A search over the strain along [100] under uniaxial stress for the band gap of AlGa6As5P2 (Cm)

The band gap of AlGa6As5P2 (Cm) depends on the strain along [100] under uniaxial stress, and the task is to find the setting at which it equals 0.686 eV within 0.004 eV. All calculations use PBEsol in GPAW 26.7.0 with local orbitals. The crystal structures were not relaxed with the method used for the properties but, in a preceding step, with PBE. Runs can be carried out only at -1, -0.5, 0, +0.5 and +1 %, so the answer has to be found among these settings.

The first calculation, at +0.5 %, gives 0.655 eV. The value lies below the target. Since one run alone does not indicate the direction to take, a second calculation is done at +1 %, which gives 0.625 eV. Drawing a straight line through the last two runs places the target near -0.02 %. The closest setting that can be used is 0 %, and there the result is 0.685 eV. This result lies close enough to the target, so no further runs are needed.